The question now is at which biaxial strain in the (0001) plane the volume per atom of SiGe3Pb2 (P3m1) reaches 30.437 Å³, to within 0.060 Å³. I answer it with PBE calculations in VASP 6.6.1. I can only run the calculation at 0, +1, +2 and +3 %, so I will restrict the search to these settings.

My first calculation is at 0 %. It gives 29.319 Å³. I have a value that is too low. Because stretching a crystal usually gives it more volume, the next setting to try is +1 %, and it yields 29.723 Å³. The linear estimate from the last two runs is about +2.8 %. The nearest setting I can use is +3 %, and there I obtain 30.475 Å³. This is close enough to the target of 30.437 Å³, and the search ends after three runs.